Here it is shown how one of 8 crystals of space group I4/m can be found with a density within 0.1 g/cm³ of 6.7 g/cm³. Each calculation is made with LDA in VASP 6.6.1 and covers a single candidate.

The table below gives the known mean atomic mass of all candidates.

```
candidate,mean atomic mass (u)
Sr2CuWO6,52
Ba2AgSbO6,60
TiAlBi2O6,59
BaFe2S4,54
Sr2RuPbO6,58
Sr2MgWO6,48
Sr2ZrHfO6,54
ZrTiPb2O6,65
```

In earlier results for crystals of space group I4/m, crystals with a higher mean atomic mass mostly showed a higher density. Candidates are therefore picked with this trend in mind. To begin with, the density of Sr2CuWO6 is calculated. It is 7.2 g/cm³. The result lies above the target. For this reason Sr2MgWO6 is taken next, as its mean atomic mass is lower (48 u). A value of 6.7 g/cm³ is obtained. The crystal that was sought has thus been found.